# A search of crystals of space group Cm for a given Debye temperature

The target is a Debye temperature of 472 K, within 20 K, among 12 crystals of space group Cm. Calculations with PBEsol in the unnamed code were done for one candidate at a time.

For each of the candidates, the mean nearest-neighbour distance is known from previous calculations. These values are given below.

| candidate | mean nearest-neighbour distance (Å) |
|---|---|
| LuYO3 | 2.19 |
| AlGaIn2Sb3As | 2.60 |
| Al4AsP3 | 2.38 |
| Ge7Sn | 2.47 |
| Zn3Al3Sb2AsSe3 | 2.47 |
| Sn4Se5S3 | 2.63 |
| NbW2CN2 | 2.17 |
| K4Se5S | 2.69 |
| Al3Ga2InAs2P4 | 2.39 |
| ZrHf3Si8 | 2.55 |
| ZnHgSe2 | 2.50 |
| Si2C | 1.86 |

Previous results indicate that, for crystals of space group Cm, those with a larger mean nearest-neighbour distance tend to have a lower Debye temperature. I used this to select the candidates. I began with Al3Ga2InAs2P4, which gives 393 K. Since the result is too low, I moved to Al4AsP3, whose mean nearest-neighbour distance is smaller at 2.38 Å, and this gives 483 K. The result is within the tolerance of the target, which means this is the crystal being looked for. The search took two runs.